Tuning the density of states near the Fermi level of In5Ni6Cu (Pmm2) by share of In replaced by Au

Calculations with PBEsol in VASP are used to find a suitable share of In replaced by Au for In5Ni6Cu (Pmm2). The target is a density of states near the Fermi level of 1.01 states/eV per atom. The tolerance is 0.03 states/eV per atom. Runs are possible only at the following settings: 0, 40, 60, 80 and 100 %.

The starting setting is 0 %. The calculated value there is 0.52 states/eV per atom. The first run used the setting at one end of the range, and its value is too low. Only settings on one side of it remain. The next run uses 40 %. It gives 0.68 states/eV per atom. The direction was right, but the step was too small. A run at 80 %, further along, follows. The result is 0.88 states/eV per atom. The change moved the value toward the target without reaching it. The next run continues in the same direction, at 100 %. It gives 1.03 states/eV per atom. The result is close enough to the target. The search finishes after four runs. From the runs, the setting for exactly 1.01 states/eV per atom is estimated at about 97.3 % by interpolation.